We look for the biaxial strain in the (10-10) plane at which Al2SbAs (P3m1) has a volume per atom of 24.48 Å³. A difference of 0.06 Å³ is allowed. The runs use LDA in CP2K. The choice is limited to -3.6, -2.4, -1.2 and 0 %. A run at a setting in between is not possible.

We start at 0 %. The result is 25.27 Å³. So far the result is too high. Because stretching a crystal usually gives it more volume, the next setting is −1.2 %. It gives 24.86 Å³. We draw a straight line through the last two results. It meets the target near −2.3 %. We run at −2.4 %, the closest setting, and get 24.46 Å³. This meets the target. At −2.4 %, the value is 24.46 Å³. The search took three runs.